At which strain along [0001] under uniaxial stress does the band gap of Al5GaN6 (P3m1) reach 3.452 eV, within 0.020 eV? Calculations with PBEsol in Quantum ESPRESSO answer this. Values are available at -1.2, 0, +1.2 and +2.4 %. Other settings have no entries.

The search begins at +1.2 %, with a result of 3.276 eV. Too low. A single run gives no direction, so we try 0 %. The result is 3.393 eV.

This is closer, but not close enough. We go further, to −1.2 %. The result is 3.502 eV. There is no setting within the tolerance. The target, 3.452 eV, lies between the results for −1.2 % and 0 %. No other setting falls between these two. Of the two, −1.2 % is closer, with 3.502 eV. A linear estimate for the target is about −0.6 %.

All runs from this search are listed below in the order they were made.

| strain (%) | band gap (eV) |
|---|---|
| 1.2 | 3.276 |
| 0 | 3.393 |
| −1.2 | 3.502 |